**Finding the biaxial strain in the (001) plane that gives ZnSe (zinc blende) a chosen density**

Which biaxial strain in the (001) plane yields a density of 5.329 g/cm³ (within 0.008 g/cm³) for ZnSe (zinc blende)? We answer with PET-OMat-S+D3(BJ) calculations in UPET. The set of possible settings consists of -2, -1, 0, +1 and +2 % and nothing in between.

We start at 0 % and obtain 5.286 g/cm³. We know that stretching a crystal usually lowers its density. With the current value too low, this points to -2 %, which yields 5.376 g/cm³. A straight line through the last two runs reaches the target at about -1.0 %. The nearest available setting, -1 %, gives 5.329 g/cm³. That is close enough to the target 5.329 g/cm³, and the search ends. It takes three runs in total.